### Mg2ZnC3N6 (C2/m): setting the maximum zone-centre phonon frequency without LO shift by changing the pressure

The target is a maximum zone-centre phonon frequency without LO shift of 2185.51 cm⁻¹ for Mg2ZnC3N6 (C2/m), with a tolerance of 4.00 cm⁻¹. The pressure is varied, and each setting is calculated with PBEsol in the unnamed plane-wave code. Only the values 0, 4, 8 and 16 GPa can be sampled in the calculations.

We start at 0 GPa. The result is 2095.68 cm⁻¹.

Run one used the outermost setting, and the value came out too low. The remaining settings are all on one side. The search moved to 8 GPa. This run gave 2146.69 cm⁻¹.

From a straight line through the last two points, the target lies at about 14.1 GPa. The run at 16 GPa gives 2185.03 cm⁻¹.

The result is within the tolerance, so the search stops. In total we made three runs.